Target: a bulk modulus of 206.38 GPa, within 4.00 GPa. Candidates: 10 crystals that contain niobium. Method: MACE-MPA-0+D3(BJ) in MACE, one crystal per run.

From earlier calculations, the volume per atom of each candidate is already known:

```
candidate           volume per atom (Å³)
LaScNb2O8 (C2)                    12.550
TaNb3Sb4 (Fdd2)                   20.848
Nb2BiSbCl16 (C2)                  28.961
ScNbSiGeO8 (I-4m2)                11.107
KNaNbBiO6 (F-43m)                 13.871
LiTaNbAgO6 (R3)                   11.697
LiNbSO (C2/m)                     12.828
ScNbSi2O8 (I-4m2)                 10.657
Y6TaNbO14 (C2/m)                  13.345
Na2TaNbO6 (P4/mmm)                12.570
```

In earlier results for crystals that contain niobium, candidates with a larger volume per atom mostly showed a lower bulk modulus. That trend guides the selection here. The first candidate is LiTaNbAgO6, and its bulk modulus comes out at 130.32 GPa. The result falls short, so we pick ScNbSi2O8, with a smaller volume per atom of 10.657 Å³. Its result is 210.17 GPa. That result is within the tolerance, so this crystal is the one sought.